The target is a change in volume per atom of -6.44 % for InCu2Ag (F-43m), with a tolerance of 0.20 %. We vary the pressure and compute each setting with PBE in VASP. We restrict the calculations to the settings 2, 4, 6 and 8 GPa, since the setup admits no others.

We begin with a run at 6 GPa. It gives -5.11 %. Too high. A single run gives no direction, so we add a run at 2 GPa, which yields -1.89 %. Drawing a straight line through the last two results, we expect the target at about 7.7 GPa. The run at 8 GPa, the nearest setting, yields -6.51 %. With this result inside the tolerance around the target of -6.44 %, the search concludes after three runs.